For TlMo3Te3 (P6_3/m), which biaxial strain in the (10-10) plane gives a density of 8.389 g/cm³, within 0.009 g/cm³? Each run is a PBEsol calculation in VASP. Runs can be made only at -1.5, -1, -0.5 and 0 %. Settings in between cannot be run.

The search begins at 0 %, with a result of 8.285 g/cm³.

Because stretching a crystal usually lowers its density and the current value is too low, the next setting to try is -0.5 %. This yields 8.329 g/cm³.

From the last two runs, a straight line puts the target at about -1.18 %. At -1 % the value is 8.373 g/cm³.

Right direction, too short a step. So -1.5 % is next. Result: 8.419 g/cm³.

No setting reaches 8.389 g/cm³ within the tolerance. The two neighbouring settings -1.5 % and -1 % give results on either side of it. Of these, -1 % is closer, with 8.373 g/cm³. Drawing a straight line between the results gives roughly -1.17 %.